We seek the pressure at which C4S3N5 (P-1) attains a volume per atom of 12.852 Å³, within 0.090 Å³, using r2SCAN+D3(BJ) calculations in the unnamed plane-wave code. Calculations are, however, available only at 0, 1, 2 and 4 GPa, so the answer must be drawn from these settings alone.

At 0 GPa, the calculation yields 13.523 Å³. It is known that pressure lowers the volume per atom. As the result obtained so far is too high, the search moves accordingly to 1 GPa, where the value is 12.831 Å³. This falls within the tolerance, and the search concludes after two runs.